In this part I wanted to find out at which pressure the minimum direct gap of HCl (I4mm) reaches 4.980 eV, within 0.006 eV. To answer this I ran calculations with LDA in FLEUR. The atomic positions and cell shapes come from a relaxation that I had done before with r2SCAN+D3(BJ). The settings available to me were 0, 1, 2, 3 and 4 GPa, and no others.

At 0 GPa, where I began, the value came out as 4.870 eV. The starting setting was already at the limit of the range, and the value was too low, so only one direction was left to search. The run with 2 GPa gave 4.915 eV. A straight line through the last two runs reaches the target at about 4.9 GPa. The nearest setting I could use was 4 GPa, and it gave 4.982 eV. Because this result is within the tolerance of the target, I did not need any further runs.